Finding the biaxial strain in the (001) plane that gives Sc3Al2N5 (Immm) the band gap we want

We run CP2K with PBE on Sc3Al2N5 (Immm) and change the biaxial strain in the (001) plane until the band gap lands on 0.473 eV, within 0.007 eV. The structures we start from come out of an earlier relaxation with PBEsol, not with the method used here. The runs are limited to -1, -0.5, 0, +0.5 and +1 %, and nothing in between.

The first run, at 0 %, gives 0.518 eV. That is too high, and one run doesn't tell us which way to go, so we try +0.5 % next, which gives 0.550 eV. If we draw a straight line through the last two points, it reaches the target near −0.70 %. We run the closest available setting, −0.5 %, and get 0.485 eV. Good direction, too short a step. We go further, to −1 %, and get 0.450 eV. Between −1 % and −0.5 % there is no other setting, and the target of 0.473 eV lies between their results. Neither is within the tolerance, so we report the closer one, −0.5 %, with 0.485 eV. Linear interpolation puts the target at about −0.67 %.